This search fixes the thickness of a film with (100) faces for which NbAl5Ni2 (I4/mmm) reaches a surface energy of 1.909 J/m², give or take 0.005 J/m². Calculations: r2SCAN, VASP. The only settings we can calculate are 3.9, 5.9, 7.9 and 9.8 Å.

At 7.9 Å the calculation returns 1.872 J/m². The result lies below the target. To find out which way to go, we run at 3.9 Å and get 1.954 J/m².

The runs at 3.9 Å and 7.9 Å enclose the target. At 5.9 Å, between the two, we obtain 1.912 J/m². The result falls within the tolerance, and the search ends.